A screen of crystals that contain oxygen for a target density

The search covers 17 crystals that contain oxygen. Its aim is a density of 6.075 g/cm³, within 0.200 g/cm³. Each step is one calculation with PBEsol in the unnamed code.

The table gives the known mean atomic mass for every candidate.

```
candidate     structure  mean atomic mass (u)
AlGaO3               Cc                  28.9
Hf3Si4GeO16          P1                  40.7
SrTa2O6           P-31m                  60.6
TaAl2SbO8            Cm                  40.4
SnO2               Pbcn                  50.2
Sr2CoCu2S2O2     I4/mmm                  50.8
CaSeO4             Cmcm                  30.5
Ba2SrCaO8          Immm                  44.2
Lu2O3              C2/m                  79.6
BaCaHf2O6         I-42m                  63.0
LaGdCuO4           Cmmm                  60.5
Nb5SbO6          I4/mmm                  56.9
SrMgO4           P2_1/c                  29.3
CsNbWO6            Imma                  56.2
ScAlBi2O6            R3                  58.6
Sr4MnPdO6          C2/m                  50.7
ScNbO4            I-4m2                  33.6
```

For crystals that contain oxygen, the mean atomic mass and the density tend to rise together. A higher mean atomic mass usually means a higher density. The search uses this pattern. The first candidate is AlGaO3. Its density comes out as 3.469 g/cm³. A result that is too low calls for a higher mean atomic mass. The candidate Sr4MnPdO6 has 50.7 u. It yields 5.802 g/cm³. The linear estimate from the last two results is a mean atomic mass of roughly 53.3 u. Sr2CoCu2S2O2, with 50.8 u, is the closest of those left, and its result is 5.666 g/cm³. The calculation for Sr2CoCu2S2O2 did not bring the target closer. Clearly the mean atomic mass does not decide alone. The search continues. A result that is too low calls for a higher mean atomic mass. The candidate Nb5SbO6 has 56.9 u. It yields 7.266 g/cm³. The value is too high. The search moves to a lower mean atomic mass. For CsNbWO6, with 56.2 u, the result is 5.990 g/cm³. This is the crystal sought. The search stops after five runs.